Among 15 point defects in crystals that contain nitrogen, one is sought whose change in volume per atom equals 2.922 %, to within 0.400 %. Candidates are calculated one after another with PET-MAD-S 1.6, using UPET 0.3.1.

For each candidate the distance to the site's neighbours is known from prior calculations, as set out below.

| candidate | crystal structure | defect | mean distance to neighbours (Å) |
|---|---|---|---|
| ZrHfTiN3 | P3m1 | V-doped, cell of 24 atoms | 2.19 |
| Zr2TiN3 | P-3m1 | 25% Hf | 2.24 |
| ZrN | rock salt | Sc-doped, cell of 32 atoms | 2.27 |
| NbN | WC type | 25% Zn | 2.24 |
| ZrHfTi2N4 | I4/mmm | Pb-doped, cell of 32 atoms | 2.35 |
| TaWMoN3 | P3m1 | Nb-doped, cell of 24 atoms | 2.22 |
| ZrHf2Ta3N6 | P3m1 | 16.7% Nb | 2.23 |
| AlGa2As2N | Pm | Mg-doped, cell of 24 atoms | 2.44 |
| Nb2WCN2 | P3m1 | Cl-doped, cell of 24 atoms | 2.38 |
| Zr5HfN6 | P-1 | Sc-doped, cell of 24 atoms | 2.29 |
| Ti4CN3 | Pmmm | 16.7% Cl | 2.41 |
| ZrTiRuN3 | P3m1 | 16.7% S | 2.56 |
| In2AsN | R3m | 25% Sn | 2.33 |
| TaN | WC type | C-doped, cell of 36 atoms | 2.22 |
| Sc5AlN6 | C2/m | In-doped, cell of 24 atoms | 2.27 |

In point defects in crystals that contain nitrogen, a larger distance to the site's neighbours has usually been associated with a larger change in volume per atom. This observation, limited to point defects in crystals that contain nitrogen, guides the order in which candidates are examined.

1. The initial candidate, Ti4CN3 with 16.7% Cl, gives a value of 7.256 %.
2. The value lies above the target. The next candidate is therefore Sc-doped ZrN, with a smaller distance to the site's neighbours of 2.27 Å, and its calculation yields -0.545 %.
3. According to a straight line through the two most recent results, the target corresponds to a distance to the site's neighbours of about 2.33 Å. The candidate closest to this value is In2AsN with 25% Sn, with 2.33 Å, and it produces 2.188 %.
4. A linear estimate from the last two results puts the target near a distance to the site's neighbours of 2.35 Å. Of the candidates still available, Pb-doped ZrHfTi2N4, at 2.35 Å, is closest, and its calculation yields 2.819 %.

The value lies within the tolerance of the target, and the crystal sought has been identified after four runs.